Searching crystals with the zinc-blende structure for a target lattice parameter a

The question is which of 9 crystals with the zinc-blende structure has a lattice parameter a of 4.60 Å, within 0.06 Å. We calculate the lattice parameter a for one candidate at a time, with AM05 in Quantum ESPRESSO. The table below lists the mean atomic mass of each candidate, which is already known.

| candidate | mean atomic mass (u) |
|---|---|
| AlSb | 74.37 |
| GeSn | 95.67 |
| BN | 12.41 |
| RuSi | 64.58 |
| GaP | 50.35 |
| AlP | 28.98 |
| MgTe | 75.95 |
| SrO | 51.81 |
| SiSn | 73.40 |

Among crystals with the zinc-blende structure, a higher mean atomic mass mostly goes with a larger lattice parameter a, as earlier results show. We use this to choose which candidate to calculate.

Run 1: MgTe, which gives 6.47 Å. Too high. The next candidate should have a lower mean atomic mass, so we take BN, whose mean atomic mass is 12.41 u. Result: 3.60 Å. From a linear estimate through the two most recent results, the target should lie at a mean atomic mass of about 34.55 u. The next candidate is AlP, with 28.98 u, and it gives 5.48 Å. The search ran for three runs and did not find the wanted crystal. Both the rule that steered it and the results so far call for a mean atomic mass between 12.41 u and 28.98 u. The list of untried candidates contains no crystal with a mean atomic mass in that range. The closest result was that of AlP, 5.48 Å.